Our question is which of 13 crystals that contain oxygen has an effective electron mass of 3.2 mₑ, allowing a tolerance of 0.1 mₑ. We calculate the effective electron mass with r2SCAN in GPAW 26.7.0, one candidate after another.

The table below lists the band gap of all candidates, taken from calculations done earlier.

| candidate | structure | band gap (eV) |
|---|---|---|
| TaAlSiGeO8 | I-4m2 | 4.30 |
| GeSnO4 | I-4 | 3.52 |
| KNaTa2O6 | R3 | 5.02 |
| ZrHfGe2O6 | P4mm | 1.66 |
| LaTaO4 | Cmmm | 2.82 |
| Sr3Zr2PbO9 | P4/mmm | 1.69 |
| KLaZrSnO6 | I-4 | 4.48 |
| CaZrO3 | Cm | 3.56 |
| Mg2HfGeO6 | Cc | 3.90 |
| ScTaSn2O6 | Fm-3m | 2.21 |
| Na2CO3 | C2/m | 4.84 |
| TiO2 | P6_222 | 3.90 |
| K3IO | Pm-3m | 1.62 |

Earlier results for crystals that contain oxygen show that those with a larger band gap mostly have a larger effective electron mass as well, and we can use this to guide our choice. We begin with CaZrO3, whose effective electron mass comes out as 1.2 mₑ. To bring the value up toward the target, we pick a crystal with a larger band gap, namely KNaTa2O6 with 5.02 eV. It yields 3.2 mₑ. This crystal therefore meets the target of 3.2 mₑ within the tolerance, and the search stops after two runs.